**Setting the density of Cu2HgI4 (I-42m) by varying the strain along [110] under uniaxial stress**

The task is to find the strain along [110] under uniaxial stress at which Cu2HgI4 (I-42m) has a density of 5.631 g/cm³, to within 0.007 g/cm³. Each run uses PBE in VASP 6.6.1. Runs can only be done at -2.4, -1.2, 0, +1.2 and +2.4 %. Nothing in between is available.

We start at -2.4 % and obtain 5.736 g/cm³.

We know that stretching a crystal usually lowers its density. With the value so far too high, the next setting to try is 0 %. It gives 5.670 g/cm³.

The linear estimate from the last two runs puts the target near +1.4 %. We run at +1.2 %, the closest setting, and obtain 5.635 g/cm³.

That is close enough to the target of 5.631 g/cm³, so the search stops here after three runs.